# Which pressure gives ZrZn2AuPd4 (R-3m) the wanted lattice parameter c

For ZrZn2AuPd4 (R-3m), the pressure is varied until the lattice parameter c reaches 21.7853 Å, within 0.0200 Å. Each value comes from r2SCAN in the unnamed plane-wave code. Runs are only possible at the settings 0, 2.5, 5 and 10 GPa.

At 0 GPa, the calculation gives 21.9123 Å. Pressure usually shortens the lattice parameters. With the value so far too high, the search continues at 5 GPa, which yields 21.6789 Å. From a linear estimate the target lies at about 2.7 GPa. Running at the nearest setting, 2.5 GPa, yields 21.7897 Å. The result lies within the tolerance, and the search ends after three runs.